# Finding the share of Pb replaced by Sn at which PbSe (rock salt) reaches a target volume per atom

At what share of Pb replaced by Sn does PbSe (rock salt) reach a volume per atom of 27.554 Å³, within 0.100 Å³? Calculations with PBE in GPAW 26.7.0 can answer that, as follows. The set of settings is fixed at 0, 25, 50, 75 and 100 %, and runs outside that set are not possible.

A first run at 25 % comes out at 29.436 Å³. The value is above the target. With only one point the direction is unknown, so I tried 75 % next, which gives 28.256 Å³. That moved in the right direction but not far enough. Going further, to 100 %, gives 27.620 Å³. That falls within the tolerance around the target, which ends the search.

Below is a summary of the runs discussed so far, listed in the order they were done.

```
share replaced (%)	volume per atom (Å³)
25	29.436
75	28.256
100	27.620
```